Among 15 crystals of four elements, a crystal with a maximum zone-centre phonon frequency without LO shift of 598.6 cm⁻¹ within 20.0 cm⁻¹ is sought. The maximum zone-centre phonon frequency without LO shift is obtained for one candidate after another from MACE-MPA-0 calculations in MACE 0.3.16.

The table below lists the mean nearest-neighbour distance of each candidate, as known from earlier calculations.

```
candidate           mean nearest-neighbour distance (Å)
AlCdS2Cl (P2/m)                                   2.468
Li4MgRh2Pb (R3m)                                  2.719
CoPdRu2Si8 (R3m)                                  2.388
SrCaHf2O6 (I-42m)                                 2.176
LaScNb2O8 (I-4)                                   1.977
ScAlCu2O4 (C2/m)                                  1.895
YSc2Ga2N5 (R-3m)                                  2.223
Sr2GaSbO6 (P4/mmm)                                2.118
HfTi2VSi4 (Pmm2)                                  2.565
NaLaTi2Se6 (Amm2)                                 2.573
Sc2TiBiO6 (R32)                                   2.010
YAlGaN3 (Cm)                                      1.979
Ti4FeCoIr2 (R-3m)                                 2.628
PdPtSiGe (Pmn2_1)                                 2.474
Ta2Cu2P3Cl3 (Amm2)                                2.405
```

For crystals of four elements, earlier results indicate that the maximum zone-centre phonon frequency without LO shift is mostly lower where the mean nearest-neighbour distance is larger. This trend is used to select the next candidate.

A first calculation, for SrCaHf2O6, gives 798.7 cm⁻¹.

Since the result exceeds the target, the next candidate should have a larger mean nearest-neighbour distance. This is AlCdS2Cl (2.468 Å), which gives 422.1 cm⁻¹.

Using a linear estimate from the last two results, the target corresponds to a mean nearest-neighbour distance of about 2.331 Å. CoPdRu2Si8 is closest with 2.388 Å, and its calculation yields 361.2 cm⁻¹.

The value for CoPdRu2Si8 departs from the target in the direction opposite to that expected. Factors other than the mean nearest-neighbour distance are therefore involved. The search is continued. To raise the result, the next crystal has a smaller mean nearest-neighbour distance: YSc2Ga2N5, at 2.223 Å. Its calculation gives 587.2 cm⁻¹.

This is the crystal that was sought, and the search ends.